From a set of 12 crystals of space group C2/c, a crystal with a formation energy of −2.983 eV/atom is sought, with a tolerance of 0.080 eV/atom. The formation energy is computed for one candidate at a time using HSE06 in VASP.

The mean atomic mass is already known for each candidate and is listed in the following table.

| candidate | mean atomic mass (u) |
|---|---|
| LiInSi2O6 | 27.4 |
| BaTiS4 | 52.2 |
| CaSn2O5 | 44.7 |
| CaPb2O5 | 66.8 |
| Ta2O5 | 63.1 |
| CaGe2O5 | 33.2 |
| LaNbS4 | 60.0 |
| LaNbO4 | 49.3 |
| CaSi2O5 | 22.0 |
| LaYSi2O7 | 36.0 |
| SrCa2Te3 | 91.8 |
| CaO2 | 24.0 |

In earlier results for crystals of space group C2/c, those with a higher mean atomic mass have mostly shown a higher formation energy. The search makes use of this relation when selecting candidates.

For CaGe2O5, the first crystal considered, the calculation gives −2.197 eV/atom. The value lies above the target. The search therefore moves to CaSi2O5, whose mean atomic mass of 22.0 u is lower, and obtains −3.014 eV/atom. The value agrees with the target of −2.983 eV/atom within the tolerance, so this crystal is the one being looked for.